Here is our question. At which biaxial strain in its plane does the mean nearest-neighbour distance of TaMoS4 (single layer) reach 2.4476 Å, within 0.0020 Å? We answer it with PET-OMat-S calculations in UPET 0.3.1. Keep in mind that only a few settings are available. They are 0, +1.5, +3 and +4.5 %.

The first run is at 0 %. It gives 2.4366 Å. The current value is too low. Here the physics helps, since stretching a crystal usually moves its atoms apart. The next setting is therefore +1.5 %. It gives 2.4486 Å. That is what we wanted. The target of 2.4476 Å is reached within the tolerance, and the search ends after two runs. One last step is an interpolation between the runs. By that estimate, exactly 2.4476 Å lies at about +1.38 %.